At which biaxial strain in the (001) plane does the in-plane stress of ZnCdHgTe3 (Imm2) reach 1.39 GPa, to within 0.20 GPa? Calculations with Stillinger-Weber in LAMMPS are used to find out. Calculations can be run only at the following settings: -3, -1.5, +1.5 and +3 %.

We begin at -3 %, which gives -1.94 GPa.

The current value is too low. It is known that more stretching needs more tensile stress, so the appropriate next step is -1.5 %, for which the value is -0.99 GPa.

We are closer but not yet there. A run further on, at +1.5 %, yields 0.92 GPa.

The direction was right, but the step fell short, so we continue to +3 %. The result is 1.78 GPa.

The target of 1.39 GPa lies between the results for +1.5 % and +3 %, which are neighbouring settings, yet neither result falls within the tolerance. The closer of the two is +3 %, with 1.78 GPa. A straight line between the two results reaches the target at about +2.3 %.